### A hunt through crystals that contain potassium for a given maximum zone-centre phonon frequency without LO shift

We look among 10 crystals that contain potassium for a maximum zone-centre phonon frequency without LO shift of 492.1 cm⁻¹, within 20.0 cm⁻¹. The maximum zone-centre phonon frequency without LO shift is computed for a single candidate at a time, using PBEsol in VASP. For each candidate, the mean nearest-neighbour distance comes from earlier calculations. They are listed here.

```
candidate	structure	mean nearest-neighbour distance (Å)
K2SiF6	Fm-3m	1.97
K3TeF	Pm-3m	2.83
KPH2SO3	Cm	1.50
K2CdPbCl6	P4/mmm	2.82
K2Mg2SbP	P4mm	2.98
K2ZnO2	Immm	2.26
KBa2BrO6	Fm-3m	2.09
K2BiSbS4	C2/m	2.87
KMgCl3	cubic perovskite	2.67
K5ICl4	R-3m	3.17
```

For crystals that contain potassium, earlier results point one way. When the mean nearest-neighbour distance is larger, the maximum zone-centre phonon frequency without LO shift is mostly lower. That helps decide which candidate to try.

First up is K2SiF6, with a maximum zone-centre phonon frequency without LO shift of 724.4 cm⁻¹.

To bring the value down, we need a larger mean nearest-neighbour distance. KBa2BrO6 has 2.09 Å and gives 681.9 cm⁻¹.

Fitting a straight line to the last two results gives a mean nearest-neighbour distance of about 2.63 Å. So KMgCl3 is next, at 2.67 Å. Its result is 292.1 cm⁻¹.

Draw a straight line through the last two points. It reaches the target at a mean nearest-neighbour distance of roughly 2.37 Å. K2ZnO2, at 2.26 Å, is the closest match left. It gives 502.5 cm⁻¹.

This crystal is the one that was sought, and the search stops.